## Finding the biaxial strain in the (001) plane at which Y3Au3Sb4 (I-43d) reaches a chosen in-plane stress

Our question concerns Y3Au3Sb4 (I-43d): what biaxial strain in the (001) plane brings its in-plane stress to -2.190 GPa, give or take 0.400 GPa? To find out, we run PBEsol calculations in VASP. For this task, the runs have been set up at -2.4, -1.2, +1.2 and +2.4 % and at no other settings.

A first run at +1.2 % gives a value of 1.811 GPa.

Since the value is too high and more stretching needs more tensile stress, there is no need to test settings on the other side. The next run, at -1.2 %, produces -1.977 GPa.

This meets the target of -2.190 GPa within the tolerance, and the search is complete.